Pressure and the density of Al2Fe4Co (R-3m)

The question addressed here is at which pressure the density of Al2Fe4Co (R-3m) comes to 7.523 g/cm³ within 0.010 g/cm³. Calculations with LDA in Quantum ESPRESSO 7.5 provide the answer. Calculations are available only at the settings 0, 2, 4 and 6 GPa.

Starting at 0 GPa, the calculation returns 7.397 g/cm³. Physical reasoning fixes the next step. The present value is too low, and pressure raises the density, so the search continues with 4 GPa, giving 7.527 g/cm³. The result therefore matches the target of 7.523 g/cm³ within the tolerance, and no further runs are needed. Between the calculated points, the exact target of 7.523 g/cm³ corresponds to roughly 3.88 GPa.